**Films with (010) faces that contain silicon: search for a set work function**

The target was a work function of 4.154 eV, within 0.050 eV, among 11 films with (010) faces that contain silicon. Each candidate was calculated separately with LDA in CP2K.

Values of the mean nearest-neighbour distance, taken from earlier calculations, were available for all candidates and are listed below.

```
candidate,crystal structure,film,mean nearest-neighbour distance (Å)
Ti5Cu2Si3(010),–,"9 Å, Cu at the surface",2.428
ZrNiSi2(010),Pmn2_1,11.3 Å,2.395
CoNi3Si2(010),P2_1/m,3.7 Å,2.287
TiSi(010),Cmmm,16.4 Å,2.598
Ti5Al2Si3(010),–,"9 Å, Al at the surface",2.464
Ni2SiGe(010),P2_1/m,10.1 Å,2.245
ZrTiSi2(010),P2_1/m,5.6 Å,2.467
CaZrSi2(010),–,"8 Å, Ca at the surface",2.613
Si2Ge2SnC(010),Imm2,5.8 Å,2.203
CaLaZr2Si4(010),–,"8 Å, La at the surface",2.624
TiSi2(010),Fddd,4.1 Å,2.443
```

Among films with (010) faces that contain silicon, a larger mean nearest-neighbour distance had mostly gone with a smaller work function in earlier results, and the candidates were chosen accordingly. The search started with Ni2SiGe(010), for which the result was 4.792 eV. The result exceeded the target, and TiSi2(010), whose mean nearest-neighbour distance was 2.443 Å, was chosen for its larger mean nearest-neighbour distance. It gave 4.625 eV. Since the value was above the target, the search moved to a larger mean nearest-neighbour distance with TiSi(010), at 2.598 Å, which gave 3.836 eV. This was too low, so a crystal with a smaller mean nearest-neighbour distance came next: ZrTiSi2(010), with 2.467 Å. It gave 4.151 eV. This crystal met the tolerance, and the search stopped after four runs.